Crystals of space group Fd-3m screened for a target transverse speed of sound

The aim is to identify, among 12 crystals of space group Fd-3m, one whose transverse speed of sound equals 2.46 km/s within 0.10 km/s. Each candidate is calculated separately in UPET 0.3.1 using PET-OMAD-S.

For each candidate, the mean nearest-neighbour distance is available from earlier work and appears in the table below.

| candidate | mean nearest-neighbour distance (Å) |
|---|---|
| NbVC2 | 2.12 |
| SnS2 | 2.57 |
| LiZn | 2.62 |
| HfS2 | 2.53 |
| LiAl | 2.74 |
| NbW | 2.78 |
| Nb | 2.84 |
| ZrS2 | 2.55 |
| LiGa | 2.66 |
| TaW | 2.78 |
| Pb2SeS | 2.98 |
| VW | 2.65 |

Among crystals of space group Fd-3m, earlier results indicate that a larger mean nearest-neighbour distance mostly goes with a lower transverse speed of sound. The choice of candidates follows this trend.

1. The first candidate is Pb2SeS, whose transverse speed of sound comes out as 1.74 km/s.
2. This lies below the target. With its smaller mean nearest-neighbour distance of 2.78 Å, NbW is calculated next and gives 2.19 km/s.
3. The straight line defined by the last two results meets the target at a mean nearest-neighbour distance of approximately 2.66 Å. The next calculation is therefore for LiGa, whose mean nearest-neighbour distance of 2.66 Å is the closest available, and it gives 2.44 km/s.

This is close enough to the target of 2.46 km/s, and the search concludes with this crystal after three runs.